For Li2Ag2Sn2Sb3As (Fmm2), the biaxial strain in the (100) plane is varied until the volume per atom comes to 26.96 Å³ within 0.03 Å³, with each run calculated by PBE in VASP 6.6.1. At present, the calculations can be carried out at -2.4, -1.6, -0.8 and 0 % only.

Starting at -1.6 %, the calculation gives 26.75 Å³. At present the value is too low. Physics tells us that stretching a crystal usually gives it more volume, so 0 % comes next. Its result is 27.21 Å³.

Next, -0.8 % is chosen as the setting nearest to -0.87 %, where a straight line through the last two runs meets the target. It gives 26.98 Å³. With this result inside the tolerance, no further runs are needed.